Density of InAlSb2 (P-4m2) as a function of biaxial strain in the (110) plane

The goal is the biaxial strain in the (110) plane at which InAlSb2 (P-4m2) has a density of 4.916 g/cm³, to within 0.006 g/cm³. Runs use MACE-MPA-0 in MACE. Runs are restricted to -1, 0, +1 and +2 %, and no other settings can be requested.

We start at 0 % and obtain 4.874 g/cm³.
So far the result is too low. It is known that stretching a crystal usually lowers its density, so -1 % is the next setting to try. It gives 4.914 g/cm³.
This is within the tolerance, so the search ends.